Search over biaxial strain in the (0001) plane for a chosen mean nearest-neighbour distance in Na6BiP (P-6m2)

Runs with PBEsol in GPAW are used to locate the biaxial strain in the (0001) plane at which the mean nearest-neighbour distance of Na6BiP (P-6m2) equals 2.969 Å, within 0.001 Å. Available settings for the runs: 0, +0.75, +1.5 and +2.25 %. No other values can be run.

Initial setting 0 %. Result: 2.948 Å. So far the value is too low. The next run uses +1.5 %, chosen because stretching a crystal usually moves its atoms apart. It gives 2.962 Å.

From a linear estimate through the last two points, the target lies at about +2.25 %. The nearest setting available is +2.25 %, which gives 2.968 Å. The target was 2.969 Å, and this result is within tolerance. Done.